Among 14 crystals that contain barium, one with an elastic constant C44 of 52.31 GPa, within 3.00 GPa, is wanted. The calculations are done with PET-OMat-S in UPET, candidate by candidate. From earlier calculations, the candidates have the following values of mean nearest-neighbour distance.

| candidate | mean nearest-neighbour distance (Å) |
|---|---|
| BaMnO2 (R-3m) | 2.457 |
| BaSrPt2AsP (P-3m1) | 2.759 |
| BaSc2Zr (P-6m2) | 3.216 |
| Ba2Zr2Ge3O12 (R-3) | 1.995 |
| K3BaSe2Cl (P4/mmm) | 3.233 |
| Ba2FeTeO6 (Fm-3m) | 2.181 |
| BaSrZnAs2 (P3m1) | 2.916 |
| K3BaSe2I (P4/mmm) | 3.379 |
| BaInCuH6 (F-43m) | 1.946 |
| BaTaAl4Au4 (P4mm) | 2.660 |
| Cs2BaZrS4 (P-3m1) | 3.004 |
| BaFe2AsP (I4mm) | 2.462 |
| BaSrTa2O6 (P4/mmm) | 2.208 |
| Ba2TaAlO6 (P4/mmm) | 2.154 |

For crystals that contain barium, a larger mean nearest-neighbour distance has mostly gone together with a lower elastic constant C44 in earlier results, and this helps us decide which candidate to try.

The first candidate is BaSc2Zr, with an elastic constant C44 of 4.73 GPa. The value lies below the target. We therefore choose a crystal with a smaller mean nearest-neighbour distance, namely BaFe2AsP (2.462 Å), which gives 39.83 GPa. The linear estimate from the last two results is a mean nearest-neighbour distance of about 2.194 Å. The closest remaining candidate is Ba2FeTeO6, with 2.181 Å, and it yields 71.65 GPa. From a linear estimate, a mean nearest-neighbour distance of about 2.352 Å should hit the target. Of the remaining crystals, BaMnO2 is closest at 2.457 Å, and its result is 37.66 GPa. Drawing a straight line through the previous two points, the target should be near a mean nearest-neighbour distance of 2.338 Å. The nearest remaining candidate is BaSrTa2O6, at 2.208 Å, which gives 50.51 GPa. This result meets the tolerance, so this crystal is the one we wanted.